Which of 12 crystals of space group P3m1 that contain nitrogen has a shear modulus of 130.71 GPa, within 5.00 GPa? To answer this, candidates are calculated one after another with PBEsol in the unnamed code.

Earlier calculations give the following values of formation energy for the candidates.

```
candidate	formation energy (eV/atom)
HfNbMo2N4	-0.914
Nb2WCN2	-0.895
TiCoN2	-0.840
Hf2NbC2N	-1.150
Zr2TaC2N	-1.129
HfCuN2	-0.680
Al3GaIn2N6	-0.738
ScGaN2	-1.120
MgSnN2	-0.318
AlGa3In2N6	-0.449
Zr2Ta2CN	-0.896
TaSiN2	-0.834
```

The next candidate was chosen using a trend from earlier results for crystals of space group P3m1 that contain nitrogen: a higher formation energy mostly goes with a lower shear modulus.

We start with Zr2TaC2N, which gives a shear modulus of 182.48 GPa. Too high, so a crystal with a higher formation energy is tried: HfNbMo2N4, at −0.914 eV/atom, which gives 147.64 GPa. A linear estimate from the last two results points to a formation energy of about −0.810 eV/atom. The closest remaining candidate is TaSiN2, with −0.834 eV/atom, which gives 133.68 GPa. The search stopped here, since this crystal gives the required value within the tolerance.